# The shear strain between [110] and [001] at which AlSb (zinc blende) reaches a given band gap

The runs below search for the shear strain between [110] and [001] that gives AlSb (zinc blende) a band gap of 1.086 eV, allowing 0.010 eV either way. They were done with optB88-vdW in CP2K 2026.2. The settings covered by the runs are 0, +0.75, +1.5 and +2.25 %. No other settings can be checked with this data.

Starting at +0.75 %, the calculation gives 1.234 eV.

The result lies above the target. To learn which way to go, a second run is made at +2.25 %, giving 1.092 eV. Since this falls within the tolerance, the search is complete.